### Search for a target effective hole mass among crystals that contain cadmium

Which of 8 crystals that contain cadmium has an effective hole mass of 0.49 mₑ, within 0.02 mₑ? To answer this, the effective hole mass is computed for each candidate in turn, with rSCAN in VASP 6.6.1. Structural relaxation preceded these calculations and was performed with PBE. The minimum direct gap of each candidate, known from earlier calculations, is listed in the following table.

\begin{tabular}{lr}
\hline
candidate & minimum direct gap (eV) \\
\hline
CdPbSe2 (Pmn2\_1) & 1.59 \\
MgCd4O5 (R3m) & 0.32 \\
ZnCdSeS (Cm) & 1.45 \\
Cd7SeS6 (R3m) & 1.07 \\
Mg2Zn3CdO6 (P3m1) & 1.72 \\
Cd4HgTe3S2 (Cm) & 0.46 \\
CdPbSeS (Cm) & 1.84 \\
MgCdSeS (P3m1) & 1.75 \\
\hline
\end{tabular}

In selecting candidates, use was made of the observation that crystals that contain cadmium with a larger minimum direct gap mostly have a larger effective hole mass, according to earlier results.

For the first candidate, Cd4HgTe3S2, the effective hole mass comes out as 0.16 mₑ. The result lies below the target, so Cd7SeS6, whose minimum direct gap is larger at 1.07 eV, is calculated next. It yields 0.45 mₑ. To raise the result, a candidate with a larger minimum direct gap is selected: ZnCdSeS (1.45 eV), giving 0.37 mₑ. The calculation for ZnCdSeS moved the result away from the target, in contradiction to the rule of thumb. The minimum direct gap alone does not decide the outcome, and further candidates are calculated. To raise the result, a candidate with a larger minimum direct gap is selected: MgCdSeS (1.75 eV), giving 0.48 mₑ. As the result lies within the tolerance, the search ended with this crystal.